Matching a target longitudinal speed of sound within crystals that contain platinum

Question: which of 8 crystals that contain platinum has a longitudinal speed of sound of 4.79 km/s, within 0.04 km/s? The longitudinal speed of sound is calculated with PET-OMat-S in UPET, one candidate at a time. The table gives the known mean atomic mass for every candidate.

| candidate | mean atomic mass (u) |
|---|---|
| Mg2Pt (P6_222) | 81.2 |
| LaPd3Pt2 (P6/mmm) | 141.4 |
| Fe2Ni3Pt3 (Pmm2) | 109.1 |
| Co2NiPt (P4/mmm) | 92.9 |
| Cu6Pt (R-3m) | 82.3 |
| Al5PtRh4 (P4/m) | 74.2 |
| MnPtTe2 (P-3m1) | 126.3 |
| Nb2NiPt (Pmm2) | 109.9 |

Earlier results for crystals that contain platinum show that a higher mean atomic mass mostly goes with a lower longitudinal speed of sound, which guides the choice. Starting with MnPtTe2, the calculated longitudinal speed of sound is 3.24 km/s. Since the result falls short of the target, the next candidate is chosen with a lower mean atomic mass. This is Al5PtRh4, with a mean atomic mass of 74.2 u, and its calculation yields 5.71 km/s. The linear estimate from the last two results is a mean atomic mass of about 93.6 u. The closest remaining candidate is Co2NiPt, at 92.9 u: 5.00 km/s. This is too high. The next candidate should have a higher mean atomic mass. Fe2Ni3Pt3, at 109.1 u, gives 4.32 km/s. Search closed without a match. The results so far and the search rule place the wanted crystal at a mean atomic mass between 92.9 u and 109.1 u, but none of the untried candidates falls in that range. The closest result was that of Co2NiPt, at 5.00 km/s.